Which of the 10 crystals that contain gallium reaches a minimum direct gap of 1.176 eV, within 0.100 eV? The candidates are calculated in turn with LDA, using CP2K 2026.2. All structures were first relaxed with PBEsol, and the calculations were then performed on them.

The table below lists the candidates together with their mean atomic mass, which is already known.

| candidate | structure | mean atomic mass (u) |
|---|---|---|
| GaInN2 | P-4m2 | 53.14 |
| GaAlP2 | P3m1 | 39.66 |
| ScAl2GaN4 | P3m1 | 28.08 |
| YSc2Ga2N5 | I-4m2 | 38.83 |
| AlGa3Sb4 | Pmm2 | 90.40 |
| GaP | zinc blende | 50.35 |
| VGaC2 | R3m | 36.17 |
| Ga3AlAs4 | R3m | 66.98 |
| ScGaO3 | R32 | 32.54 |
| GaInO3 | Cm | 46.51 |

Since earlier results for crystals that contain gallium show that a higher mean atomic mass mostly comes with a smaller minimum direct gap, the candidates are chosen with this in mind.

1. The first candidate is Ga3AlAs4, and its minimum direct gap comes out as 0.521 eV.
2. The result falls short of the target. The next candidate therefore has a lower mean atomic mass: GaInN2 (53.14 u), which gives 0.319 eV.
3. The result for GaInN2 moved away from the target, against the rule of thumb, so the mean atomic mass is not all that counts. The search continues. Since the value lies below the target, YSc2Ga2N5 follows, with its lower mean atomic mass of 38.83 u. It yields 1.824 eV.
4. The last two results indicate, by a linear estimate, a mean atomic mass of roughly 44.99 u. Among those left, GaInO3 with 46.51 u is nearest, and its result is 1.152 eV.

GaInO3 meets the target with 1.152 eV.